To find the biaxial strain in the (001) plane at which the strain normal to the plane of BAs (zinc blende) comes to 0.658 %, give or take 0.100 %, I did a series of r2SCAN runs in GPAW 26.7.0. I have -3, -1.5, +1.5 and +3 % to choose from when setting up runs, and nothing in between.

I started at +3 %, which gives −1.419 %. The result so far is too low. Since a crystal that is stretched in a plane usually gets thinner across it, I moved to −1.5 %, which gives 0.709 %. This meets the target of 0.658 % within the tolerance, and I stopped after two runs.